The task is to find which of 11 crystals of two elements has a mean nearest-neighbour distance of 2.55 Å, to within 0.04 Å. We work through the candidates one by one. The calculations use MACE-MPA-0+D3(BJ) in MACE.

For each candidate, the mean atomic mass is known in advance. The values are listed here.

| candidate | structure | mean atomic mass (u) |
|---|---|---|
| GeO2 | P3_121 | 35 |
| MgH2 | rutile | 9 |
| CdTe2 | Pa-3 | 123 |
| Sb2S3 | C2/m | 68 |
| SI2 | rutile | 95 |
| SiO2 | P4_32_12 | 20 |
| SnSe2 | R-3m | 92 |
| HfS2 | CdI2 type | 81 |
| GaP | zinc blende | 50 |
| La2Se3 | R-3m | 103 |
| GeO2 | P6_3/mmc | 35 |

Earlier results for crystals of two elements show a trend. Those with a higher mean atomic mass mostly have a larger mean nearest-neighbour distance. I used this to choose the next candidate. First we calculate La2Se3. It gives 2.93 Å. The value is too high, so the next crystal needs a lower mean atomic mass. We try Sb2S3 (68 u) and get 2.51 Å. The target is met by Sb2S3, at 2.51 Å. In total we made two runs.